# A wanted formation energy among crystals that contain zinc: work so far

Among 14 crystals that contain zinc, I am looking for one with a formation energy of -0.6709 eV/atom, within 0.0500 eV/atom. I calculate the formation energy one candidate at a time with r2SCAN in VASP. Here are the known values of the mean nearest-neighbour distance for the candidates, taken from earlier calculations.

| candidate | structure | mean nearest-neighbour distance (Å) |
|---|---|---|
| ZnAgPO4 | I-4 | 1.72 |
| ZnCdHgSe3 | Imm2 | 2.57 |
| MgZn3C4N8 | R-3m | 1.47 |
| Zn2SbBr | R-3m | 2.80 |
| Zn3Cd3SeS5 | P3m1 | 2.43 |
| MgZnSe2 | Pmc2_1 | 2.48 |
| MgZnCu2O4 | Pmmm | 2.09 |
| ZnInBiTe | R3m | 2.76 |
| ZnS | NiAs type | 2.54 |
| ZnIn4As4S | R3m | 2.55 |
| Zn3Cd2SeS4 | Cm | 2.39 |
| Zn6Cd6TeSe2S9 | P31m | 2.41 |
| Zn2CuO3 | P3m1 | 1.95 |
| Zn2TeS | R3m | 2.42 |

Among crystals that contain zinc, earlier results show that a larger mean nearest-neighbour distance mostly goes with a higher formation energy. I let this guide which candidate to try.

The first calculation, for ZnCdHgSe3, gives -0.5934 eV/atom. The value is above the target. I therefore chose MgZnSe2, with its smaller mean nearest-neighbour distance of 2.48 Å, and got -1.1454 eV/atom. From a linear estimate over the last two runs, the mean nearest-neighbour distance should be about 2.56 Å. The closest remaining candidate is ZnIn4As4S at 2.55 Å, which gives -0.4519 eV/atom. Above target, so the next candidate is ZnS, with a smaller mean nearest-neighbour distance of 2.54 Å. It gives -0.6434 eV/atom. I therefore ended the search here, since this is the crystal I set out to find.